## GaAs (zinc blende): setting the longitudinal speed of sound through the choice of share of As replaced by N

Which share of As replaced by N brings the longitudinal speed of sound of GaAs (zinc blende) to 5.82 km/s, within 0.20 km/s? Calculations with PBEsol in VASP can answer this. Calculations can only be run at the following settings: 0, 25, 50, 75 and 100 %.

At 0 %, the calculation gives 4.89 km/s.

Since the starting point was an extreme setting and the result was too low, the search can only move in one direction. The next candidate is 25 %, and it yields 5.07 km/s.

The direction was correct but the step too short, so I went on to 50 %, which gave 5.44 km/s.

A straight line through the last two runs reaches the target at about 76 %. The nearest available setting is 75 %, which gave 6.26 km/s.

Between 50 % and 75 %, two adjacent settings, the result passes the target of 5.82 km/s, but neither lies within the tolerance. The search therefore concludes without a match. The nearest result is that of 50 %, at 5.44 km/s, and a straight line between the two results suggests the target would be reached at approximately 62 %.